We search for the biaxial strain in the (001) plane that brings the density of ZnCoO2 (Cm) to 5.639 g/cm³. The tolerance is 0.005 g/cm³. All runs use PBEsol in VASP. The runs are limited to -3, -2, -1 and 0 %.

The search begins with a run at 0 %, which gives 5.631 g/cm³. So far the result is too low. Since stretching a crystal usually lowers its density, the next run uses −2 %. The result is 5.683 g/cm³. The target lies between the results at −2 % and 0 %. The next run is at −1 %, between the two. It gives 5.654 g/cm³. Neither −1 % nor 0 % gives a result within the tolerance. Their results lie on either side of 5.639 g/cm³. Of the two, 0 % comes closer, with 5.631 g/cm³. A straight line through both results meets the target at about −0.3 %.